### Finding the biaxial strain in the (001) plane that gives Be2Cd3Se4S (I-4m2) a chosen strain normal to the plane

This section looks for the biaxial strain in the (001) plane at which the strain normal to the plane of Be2Cd3Se4S (I-4m2) comes to -1.819 % (to within 0.300 %). The calculations use PBEsol in VASP. A run may be requested at -3, -1.5, +1.5 and +3 %, but not at any other setting.

At -3 %, the starting point, the result is 3.284 %. The current value is too high. It is known that a crystal that is stretched in a plane usually gets thinner across it, so the appropriate next step is -1.5 %, for which the value is 1.667 %. A linear estimate from the last two runs puts the target at roughly +1.7 %. We therefore run at +1.5 %, the closest available setting, and obtain -1.710 %. The value lies inside the tolerance, so the search finishes with three runs.